Screening crystals that contain zirconium for effective electron mass

Given 14 crystals that contain zirconium, we look for one whose effective electron mass equals 0.67 mₑ within 0.02 mₑ, calculating candidates one by one with LDA in VASP. Before the calculations, each structure was relaxed using PBEsol.

Values of band gap for the candidates, known from earlier calculations, are given in the table.

| candidate | structure | band gap (eV) |
|---|---|---|
| BaCaZr2O6 | Amm2 | 3.3 |
| La2ZrZnO6 | Fm-3m | 1.7 |
| ZrSi4GeN8 | Pm | 2.5 |
| La2Zr2O7 | Fd-3m | 3.9 |
| Ca3Zr2HfO9 | Cmmm | 3.3 |
| BaZrAl2O6 | R32 | 3.1 |
| Zr2HfSiO8 | Amm2 | 3.4 |
| ZrHf3Se8 | I-42m | 0.5 |
| ZrGeO4 | P4/nbm | 3.5 |
| Sr2ZrHfO6 | I4/m | 3.8 |
| ZrHf3O8 | I-42m | 4.3 |
| BaZr2PbO6 | Amm2 | 3.4 |
| Mg2ZrGeO6 | Pmm2 | 2.3 |
| Ba3Zr2HfO9 | Cmmm | 3.2 |

In earlier results for crystals that contain zirconium, crystals with a larger band gap mostly have a larger effective electron mass. This rule, which applies to crystals that contain zirconium, directs the search.

A first calculation, for BaZrAl2O6, yields an effective electron mass of 1.14 mₑ.

The value exceeds the target, so the choice moves to a smaller band gap. La2ZrZnO6 (1.7 eV) gives 0.67 mₑ.

The result for La2ZrZnO6, 0.67 mₑ, satisfies the condition. The search ends after two runs.